This section follows a search for the biaxial strain in the (001) plane that gives Si4SnC (Imm2) a volume per atom of 17.521 Å³, within 0.040 Å³, the volume per atom being calculated with LDA in CP2K. The calculations, however, can be carried out only at the settings -3.6, -2.4, -1.2 and 0 %, and the answer must therefore be sought among these values.

The first run, at 0 %, gives 17.739 Å³. It is known that stretching a crystal usually gives it more volume. With the current value too high, this fixes the side on which the search must continue, and the run with −1.2 % returned 17.503 Å³. This lies within the tolerance, and the search ends here.